# Screening of crystals that contain rubidium for a prescribed mean nearest-neighbour distance

Which of 9 crystals that contain rubidium has a mean nearest-neighbour distance of 2.984 Å, within 0.030 Å? Candidates are calculated one after another with PBEsol in VASP. The following table gives the mean atomic mass of each candidate, known in advance.

```
candidate      structure  mean atomic mass (u)
Rb2TlBiCl6         Fm-3m                    80
Rb2AgBiBr6        P4/mmm                    97
Rb2MgZnF6         P4/mmm                    37
Rb2AlGaO4          F-43m                    41
CsRbSnI4Br2        I-4m2                   112
CsRbGe2Cl6            Pm                    58
Rb4SrMgZn2F12     I4/mmm                    41
Rb3As5O9            P31m                    46
Rb3Bi           P6_3/mmc                   116
```

For crystals that contain rubidium, earlier calculations indicate that the mean nearest-neighbour distance is mostly larger where the mean atomic mass is higher. Candidates are selected with this in mind.

1. For CsRbGe2Cl6, the first candidate, the mean nearest-neighbour distance comes out as 2.542 Å.
2. The result is too low. Rb2TlBiCl6, whose mean atomic mass is higher at 80 u, follows and gives 2.972 Å.

With two runs made in total, this crystal is identified as the one sought.